# Adjusting strain along [0001] under uniaxial stress to reach a target transverse strain in InSb (wurtzite)

At which strain along [0001] under uniaxial stress does InSb (wurtzite) have a transverse strain of 0.572 %, to within 0.050 %? Calculations with LDA in SIESTA 5.4.2 are used to answer this. Runs are possible only at the following settings: -2.4, -1.2, +1.2 and +2.4 %.

A first run at +2.4 % comes out at −0.503 %. So far the result is too low. It is known that a crystal that is stretched in one direction usually shrinks across it. Following this, the search moves to +1.2 % and obtains −0.255 %. Following a linear estimate from the last two results, the target lies near −2.8 %, so the next run is at −2.4 %. It gives 0.593 %. Here the result falls within the tolerance around the target 0.572 %, and the search ends.